**Locating a crystal of specified band gap among crystals that contain indium**

Which of 12 crystals that contain indium has a band gap of 2.33 eV, within 0.07 eV? The band gap is calculated for one candidate at a time with HSEsol in VASP. All structures used here had first been relaxed with r2SCAN. The mean atomic mass of each candidate is already known and is listed below.

```json
[
  {"candidate": "In5As4P (Cm)", "mean atomic mass (u)": 90},
  {"candidate": "AlIn3PN3 (P3m1)", "mean atomic mass (u)": 56},
  {"candidate": "ScAl2InS6 (Cm)", "mean atomic mass (u)": 41},
  {"candidate": "Ga2In4As3P3 (P3m1)", "mean atomic mass (u)": 76},
  {"candidate": "In5BN6 (P3m1)", "mean atomic mass (u)": 56},
  {"candidate": "InCu7O4 (P2/m)", "mean atomic mass (u)": 52},
  {"candidate": "AlIn2Bi3 (P3m1)", "mean atomic mass (u)": 147},
  {"candidate": "Ga2In4As3N3 (P3m1)", "mean atomic mass (u)": 72},
  {"candidate": "GaIn2N3 (Imm2)", "mean atomic mass (u)": 57},
  {"candidate": "Sc2InN3 (I4/mmm)", "mean atomic mass (u)": 41},
  {"candidate": "In2CdSnO6 (P-6m2)", "mean atomic mass (u)": 56},
  {"candidate": "YSc3In4N8 (P3m1)", "mean atomic mass (u)": 50}
]
```

Among crystals that contain indium, a higher mean atomic mass has mostly gone with a smaller band gap in earlier results, and the choice is guided by this.

The search begins with AlIn3PN3, which gives 0.00 eV. The result falls short of the target. The next candidate is therefore ScAl2InS6, whose mean atomic mass is lower at 41 u, and it yields 2.38 eV. The result falls within the tolerance of the target, so this is the crystal being sought.